Which of the crystals that contain zinc has the transverse speed of sound we want

Which of 15 crystals that contain zinc has a transverse speed of sound of 3.46 km/s, within 0.08 km/s? To find out, we run r2SCAN calculations in the unnamed plane-wave code, one candidate per run. So we start from what earlier calculations give for the volume per atom of each candidate:

| candidate | volume per atom (Å³) |
|---|---|
| Zn2CdCo6Si3 (Cmmm) | 11.38 |
| Zn2CdO3 (P6_3mc) | 13.17 |
| Ac2ZnHg (Heusler) | 31.42 |
| ZnSe (wurtzite) | 22.78 |
| ZnSe (R3m) | 22.75 |
| Zn2AlCu5 (I4/mmm) | 12.25 |
| ZnHgSe2 (Cm) | 25.95 |
| ZnGe2O5 (Cmcm) | 10.67 |
| ScZnAlO4 (Imma) | 10.63 |
| ZnCdTe2 (Cm) | 31.74 |
| HfZn3Al2Ga (C2/m) | 17.78 |
| Mg2ZnCd2HgTe6 (C2) | 33.59 |
| ZnWO3 (C2/m) | 11.29 |
| Zn5CdS3O3 (P3m1) | 16.30 |
| MgZnCdO3 (P3m1) | 13.17 |

Here is what guides the choice: among crystals that contain zinc, a larger volume per atom mostly goes with a lower transverse speed of sound, going by earlier results.

First up is Zn2AlCu5, at 2.44 km/s.

This undershoots. The search turns to ScZnAlO4, whose volume per atom is smaller at 10.63 Å³. The result is 4.49 km/s.

Drawing a straight line through these two points, the target falls near a volume per atom of 11.44 Å³. Closest among the remaining crystals is Zn2CdCo6Si3 (11.38 Å³), which gives 3.45 km/s.

So the search ends at Zn2CdCo6Si3, with 3.45 km/s, after three runs.